Target: a density of 6.015 g/cm³, within 0.300 g/cm³, among 15 crystals of space group P4/mmm. Calculations are HSE06 in the unnamed code, one candidate per run.

Candidates with their mean atomic mass, known in advance:

| candidate | mean atomic mass (u) |
|---|---|
| La2CuAg | 112 |
| Ti3TaCu2 | 75 |
| In4NiPd | 104 |
| Pd4SiGe | 88 |
| Ti2InW | 99 |
| NbAu3 | 171 |
| BaNaTi2O6 | 35 |
| In2SeS | 85 |
| Al4GaIr5 | 114 |
| V5Mo3 | 68 |
| Nb5Co4W | 88 |
| TaNbAl6 | 54 |
| HfInN2 | 80 |
| V3Mo | 62 |
| VMo7 | 90 |

Earlier results for crystals of space group P4/mmm show that those with a higher mean atomic mass mostly have a higher density. I use this to choose the next candidate.

Starting with BaNaTi2O6, I get a density of 4.857 g/cm³. To bring the value up I chose V3Mo, whose mean atomic mass of 62 u is higher. Its result is 7.607 g/cm³. A straight line through the last two results puts the target at a mean atomic mass of about 46 u. Among those left, TaNbAl6 comes nearest (54 u), and it gives 5.761 g/cm³. This is within tolerance, so the search ends here after three runs.